**Cs2PNO6 (Pm): adjusting biaxial strain in the (100) plane to reach a given effective electron mass**

At what biaxial strain in the (100) plane does the effective electron mass of Cs2PNO6 (Pm) reach 1.17 mₑ, within 0.01 mₑ? We answer this with WC calculations in SIESTA 5.4.2. The crystal structures had been relaxed beforehand with PBEsol. Calculations can only be run at the following settings: -2, -1, 0, +1 and +2 %.

Starting at 0 %, we obtain 1.11 mₑ. Too low, but a single run gives no direction, so we added a run at -1 %. It gives 1.14 mₑ. From the last two runs, a linear estimate gives roughly -2.0 %. The run at -2 %, the closest available, yields 1.17 mₑ. That falls within the tolerance, which ends the search after three runs.